# SrTe (rock salt): finding the right thickness of a film with (110) faces for a target ionisation energy

So for SrTe (rock salt), we're looking for the thickness of a film with (110) faces where the ionisation energy comes out at 4.635 eV, within 0.020 eV. The runs are PBEsol, done in VASP. We can't pick any setting we like. We can run at 4.7, 9.4, 14 and 18.7 Å, and only there.

Start with 14 Å. It comes out at 4.177 eV. We're below the target. Which way to move? One run can't say. So we try 18.7 Å, and get 4.165 eV.

That moved us away from the target. So next is 9.4 Å, on the other side. We get 4.253 eV. Still short of the target. We go further, to 4.7 Å. There it's 4.638 eV. That is inside the tolerance. We end the search after four runs.